Using PBE in GPAW 26.7.0, I search for the thickness of a hydrogen-capped film with (100) faces that gives SiSn (Pmma) an electron affinity of 3.52 eV, with a tolerance of 0.02 eV. The workflow only runs at a fixed set of settings, so I can choose among 4.2, 6.3, 8.4 and 10.5 Å and no other values.

The run at 6.3 Å comes first and gives 3.39 eV.

This is too low. To learn which way to move, I run a second point at 8.4 Å, which gives 3.52 eV.

With that, the target is met and no further runs are needed.